This section looks for the biaxial strain in the (0001) plane at which the mean nearest-neighbour distance of CoCu (P3m1) is 2.4804 Å, within 0.0020 Å. All runs use PBE in GPAW 26.7.0. The accessible settings are limited to -1, -0.5, 0, +0.5 and +1 %, and no intermediate values can be run.

The first run, at 0 %, gives 2.4897 Å.

It is known that stretching a crystal usually moves its atoms apart. With the current value too high, the search moves to −0.5 %, and the run returns 2.4805 Å. Here the result falls within the tolerance, which concludes the search.